Effect of thickness of a film with (110) faces on the band gap of Mg3ZnO4 (P4/mmm)

The search determines the thickness of a film with (110) faces at which the band gap of Mg3ZnO4 (P4/mmm) reaches 2.244 eV to within 0.003 eV, using PBE calculations in VASP 6.6.1. Results are available solely for 4.3, 6.4, 8.5 and 10.7 Å.

Initially, at 6.4 Å, the value is 2.252 eV.

This is too high, and the direction is not yet known, so a second run is made at 8.5 Å, giving 2.339 eV.

The last step went the wrong way, so 4.3 Å, on the other side, is next, giving 2.245 eV.

The result matches the target of 2.244 eV within the tolerance, so the search ends after three runs.